The question is which of 13 films with (110) faces reaches an ionisation energy of 6.65 eV, to within 0.10 eV. Each candidate is calculated separately with PBE, using Quantum ESPRESSO 7.5.

Before choosing, we collect what is already known. Earlier calculations provide the band gap for each candidate:

\begin{tabular}{lrrr}
\hline
candidate & crystal structure & film & band gap (eV) \\
\hline
CsH(110) & CsCl type & 16.3 Å & 2.105 \\
HgTe(110) & – & 14 Å, Te at the surface & 0.248 \\
NbCrO4(110) & I4\_1md & 4.7 Å & 0.772 \\
Si2N2O(110) & Cmc2\_1 & 18.9 Å & 3.708 \\
K2NaCl3(110) & I4/mmm & 6.2 Å & 4.822 \\
LiCdAs(110) & half-Heusler & 11.2 Å & 0.365 \\
Ga2O3(110) & C2/m & 12.0 Å & 1.848 \\
Na2HgO2(110) & I4/mmm & 4.9 Å & 2.041 \\
ZnS(110) & zinc blende & 7.7 Å & 2.422 \\
PbSe(110) & rock salt & 11.0 Å & 0.147 \\
SnPbTe2(110) & P4/mmm & 16.2 Å & 0.347 \\
SiGe(110) & zinc blende & 5.9 Å, H-capped & 1.555 \\
K2IBr(110) & P4/mmm & 11.9 Å & 3.288 \\
\hline
\end{tabular}

Earlier results for films with (110) faces show that those with a larger band gap mostly have a higher ionisation energy. This rule guides the choice of the next candidate. Starting with SnPbTe2(110), we obtain 4.19 eV. Too low. Following the rule of thumb, we pick Si2N2O(110), with a larger band gap of 3.708 eV. The result is 6.70 eV. This matches the target of 6.65 eV within the tolerance, so this crystal is the one we are looking for.